Bi7Sb (R3m): strain along [0001] under uniaxial stress required for a given density

Task: find the strain along [0001] under uniaxial stress at which Bi7Sb (R3m) has a density of 9.122 g/cm³ (tolerance 0.010 g/cm³). Method: PBE, in Quantum ESPRESSO. The admissible settings are -2, -1, 0, +1 and +2 %, and no others.

At −1 %, the first run gives 9.091 g/cm³.

The value so far is too low. Since stretching a crystal usually lowers its density, the next setting is −2 %, on the side this indicates. It gives 9.143 g/cm³. The target 9.122 g/cm³ falls between the results for −2 % and −1 %, which are adjacent settings. Both miss the tolerance. Closest: −2 %, at 9.143 g/cm³. A straight line between the two results crosses the target near −1.6 %.